The question here is which of 12 crystals that contain oxygen has a band gap of 4.97 eV, to within 0.10 eV. I calculated the band gap of the candidates one after another with mBJ, using VASP. Before these calculations, I had relaxed all structures with PBEsol. The following table lists the mean atomic mass, already known for every candidate.

| candidate | structure | mean atomic mass (u) |
|---|---|---|
| Mg2Zn2SiSnO8 | Imm2 | 32 |
| MgTiO3 | R-3 | 24 |
| ZrSnPb2O6 | P4/mmm | 72 |
| SnSO | P2_13 | 56 |
| Sr2HfSnO6 | P4/mmm | 57 |
| ZrHf2TiO8 | P-4m2 | 52 |
| MgZn2O3 | P-3m1 | 34 |
| Sr2HfPbO6 | P4/mmm | 66 |
| Sr3HfSn2O9 | P4/mmm | 55 |
| GaAgO2 | P6_3/mmc | 52 |
| LiNO3 | R-3c | 14 |
| ScTaSiGeO8 | I-4m2 | 38 |

I chose candidates using a trend seen in earlier results for crystals that contain oxygen: those with a higher mean atomic mass mostly have a smaller band gap. The first candidate was MgZn2O3, for which I obtained a band gap of 3.81 eV. Since the result is below the target, the next candidate was LiNO3, with a lower mean atomic mass of 14 u. This gave 5.03 eV. The crystal thus meets the criterion, and the search was complete after two runs.